Young's modulus across crystals of space group Cm that contain carbon and choice of a crystal with the wanted value

Which of 11 crystals of space group Cm that contain carbon has a Young's modulus of 166.4 GPa, within 10.0 GPa? To answer this, the Young's modulus was calculated for one candidate at a time with PET-OMat-S in UPET. The formation energy of each candidate, known from earlier calculations, is listed in the following table.

```
candidate     formation energy (eV/atom)
Si5Sn2C3                           0.290
Ta2WMo3C6                         -0.123
Ti3CrCN3                          -1.249
Ta3Si3C5                           0.147
Si3Ge6C                            0.208
Hf2Ti3B2C3                        -0.650
Ge5C3                              0.604
Ti4Nb4C5                          -0.666
Sn5C3                              0.892
WMo6C7                            -0.207
Si4Ge3SnPbC3                       0.459
```

Earlier results for crystals of space group Cm that contain carbon show that those with a higher formation energy mostly have a lower Young's modulus. This trend guided the choice of candidates. First in line is Ti4Nb4C5, yielding 248.3 GPa. The value lies above the target. The search therefore moves to WMo6C7, whose formation energy of -0.207 eV/atom is higher, and obtains 571.4 GPa. The result for WMo6C7 moved away from the target, contrary to the rule of thumb, so the formation energy is evidently not all that counts. As the value is above the target, Sn5C3 is chosen next for its higher formation energy of 0.892 eV/atom, and it gives 85.8 GPa. A straight line through the last two results puts the target at a formation energy of about 0.710 eV/atom. Of the remaining candidates, Ge5C3 comes nearest (0.604 eV/atom) and gives 162.3 GPa. This matches 166.4 GPa within the tolerance, and the search ends with this crystal.